# Dependence of the band gap of Na2Zn2SeC (P4mm) on strain along [001] under uniaxial stress

For Na2Zn2SeC (P4mm), the strain along [001] under uniaxial stress is sought at which the band gap comes to 1.588 eV, with a tolerance of 0.008 eV. The runs are mBJ calculations performed in VASP. The crystal structures used here had previously been relaxed with PBEsol. Runs can be performed at -2.4, -1.2, 0, +1.2 and +2.4 % and at no other settings.

Starting at 0 %, the calculation returns 1.630 eV.

The value exceeds the target. Since one run does not indicate the direction of change, a second calculation is made at -2.4 %. It gives 1.719 eV.

A linear estimate from the last two runs gives about +1.1 %. Since +1.2 % is the nearest available setting, it is used next, yielding 1.592 eV.

Since this is within the tolerance, the search terminates here, having required three runs.